# Finding the pressure that gives BaNbAl2O6 (I-42m) a wanted density

We want the density of BaNbAl2O6 (I-42m) to come to 5.88 g/cm³, within 0.01 g/cm³, by changing the pressure. Calculations with CHGNet 0.3.0 in the chgnet package show when it does. Keep in mind that runs can be done at 0, 2, 4 and 6 GPa and nowhere in between.

A first run at 0 GPa gives 5.67 g/cm³. The value is too low. Since pressure raises the density, the next setting to try is 4 GPa, which gives 5.82 g/cm³. A linear estimate from the last two runs points to about 5.6 GPa, so we run at 6 GPa, the closest setting, and get 5.88 g/cm³. That is close enough to the target of 5.88 g/cm³, and we are done after three runs.